# Comparing crystals that contain indium against a target Young's modulus

This brief searches 14 crystals that contain indium for one whose Young's modulus is 268.5 GPa, to within 8.0 GPa. Each candidate is calculated in turn with PBEsol, using the unnamed plane-wave code. For each candidate, the formation energy is already available from earlier calculations.

```
candidate          formation energy (eV/atom)
Y3InN4 (I4/mmm)                       -1.3208
InPd5 (R32)                           -0.3001
In2Cu2Se3S (C2)                       -0.4333
In4Te5O (Cm)                          -0.3734
Mg2GaIn3O8 (R-3m)                     -1.9804
NbInO4 (I-4m2)                        -2.2316
Sc3AlGaInN6 (Cm)                      -1.1807
InNiAu2 (I-4m2)                       -0.0832
Ca4In4Sb3As (R3m)                     -0.5715
Y3In2N5 (Immm)                        -1.0167
Al2GaInSb4 (Pmm2)                     -0.1002
In6As5P (P3m1)                        -0.1925
InCuO2 (R-3m)                         -1.1552
YInN2 (P4/mmm)                        -0.7972
```

Within crystals that contain indium, those with a higher formation energy have mostly shown a lower Young's modulus in earlier results, and this guides the search.

We start with Sc3AlGaInN6, which gives 319.6 GPa. Since the value is too high, we turn to YInN2, with a higher formation energy of -0.7972 eV/atom. The result is 265.7 GPa. That matches the target of 268.5 GPa, so this is the crystal that was sought.